Question: which pressure gives ZrN (rock salt) a lattice parameter a of 4.5410 Å, within 0.0020 Å? It is answered by runs with PBEsol in Quantum ESPRESSO. Results can be obtained for 0, 2.5, 5 and 7.5 GPa, and for no other settings.

Starting at 0 GPa, the result is 4.5536 Å. So far the result is too high, and pressure usually shortens the lattice parameters. This points to 5 GPa as the next setting. It gives 4.5265 Å. A straight line through the last two runs reaches the target at about 2.3 GPa. The nearest available setting is 2.5 GPa, which gives 4.5398 Å. This is within the tolerance, so the search ends here.